Using r2SCAN in the unnamed code, we calculate the defect formation energy of one candidate after another from 13 potassium vacancies until one comes within 0.200 eV of 1.340 eV. For each candidate, the outward shift of the neighbours is already known from previous calculations. These values are collected below.

| candidate | crystal structure | defect | mean outward shift of neighbours (Å) |
|---|---|---|---|
| KLaZnH6 | P3m1 | K vacancy, cell of 53 atoms | 0.00 |
| KNbO3 | P4mm | K vacancy, cell of 29 atoms | 0.03 |
| K2NbSbO6 | Pmm2 | K vacancy, cell of 39 atoms | 0.03 |
| K2SiF6 | Fm-3m | K vacancy, cell of 35 atoms | 0.07 |
| KCrO2 | C2/m | K vacancy, cell of 31 atoms | 0.04 |
| KHg2 | Imma | K vacancy, cell of 23 atoms | -0.04 |
| K3TaO8 | I-42m | K vacancy (4-fold site), cell of 23 atoms | 0.02 |
| KMgF3 | cubic perovskite | K vacancy, cell of 39 atoms | 0.07 |
| K2Ga3 | I4/mmm | K vacancy (16-fold site), cell of 29 atoms | -0.10 |
| K2BrCl | P4/mmm | K vacancy (next to 2 Br and 4 Cl), cell of 31 atoms | 0.13 |
| K2WO4 | C2/m | K vacancy (site 2 of 2), cell of 27 atoms | 0.08 |
| KNiF3 | cubic perovskite | K vacancy, cell of 39 atoms | 0.07 |
| K2PtCl4 | P4/mmm | K vacancy, cell of 27 atoms | 0.06 |

For potassium vacancies, previous results indicate that the defect formation energy is mostly higher where the outward shift of the neighbours is larger. The search makes use of this when choosing the next crystal.

We start with the K vacancy in KLaZnH6. Its defect formation energy is 2.420 eV. As the result lies above the target, the next choice is the K vacancy in KHg2, with a smaller outward shift of the neighbours of -0.04 Å. It gives 1.287 eV. That matches the target, 1.340 eV, and the search ends here.